For 10 crystals that contain tin, the question is which one has a maximum zone-centre phonon frequency without LO shift of 552 cm⁻¹ within 20 cm⁻¹. Runs use PET-OMat-S with UPET, one crystal at a time. Candidates listed with their known mean atomic mass:

\begin{tabular}{lrr}
\hline
candidate & structure & mean atomic mass (u) \\
\hline
RuSnS4 & Cmmm & 58.00 \\
Ge2SnPb2C & I-4m2 & 115.06 \\
La2NiSnO6 & P4/mmm & 55.12 \\
Co3NiSn2 & Amm2 & 78.82 \\
Zr4Sn2CN & P-3m1 & 78.54 \\
CuAu3Sn4 & P2/m & 141.16 \\
Co3PtSnS2 & R-3m & 79.24 \\
Si3GeSn2C4 & P3m1 & 44.23 \\
CuPd2Sn & P3m1 & 98.77 \\
Sr4HgSnS6 & P-3m1 & 71.84 \\
\hline
\end{tabular}

The candidates are crystals that contain tin. Earlier results for crystals that contain tin indicate that a higher mean atomic mass mostly comes with a lower maximum zone-centre phonon frequency without LO shift, and this guides which candidate is tried.

The search begins with Si3GeSn2C4, whose maximum zone-centre phonon frequency without LO shift comes out at 792 cm⁻¹. Above target, so a higher mean atomic mass is needed. Zr4Sn2CN, at 78.54 u, gives 561 cm⁻¹. This crystal is the one sought, and the search ends after two runs.